### Finding the strain along [010] under uniaxial stress at which HfO2 (Pnma) reaches a target minimum optical phonon frequency

Goal: find the strain along [010] under uniaxial stress that gives HfO2 (Pnma) a minimum optical phonon frequency of 88.35 cm⁻¹, to within 0.40 cm⁻¹. Method: PBEsol in the unnamed plane-wave code. The setting is limited to a fixed set. It can take -3, -2, -1 and 0 %, and nothing in between.

We start at −3 %. The result is 91.17 cm⁻¹. The first run used the setting at one end of the range, and its value came out too high. Only settings on one side remain, so −1 % is next. It gives 85.93 cm⁻¹. A straight line through the last two runs reaches the target at about −1.9 %. The nearest available setting is −2 %. It gives 88.59 cm⁻¹. The result lies within the tolerance, so the search is over.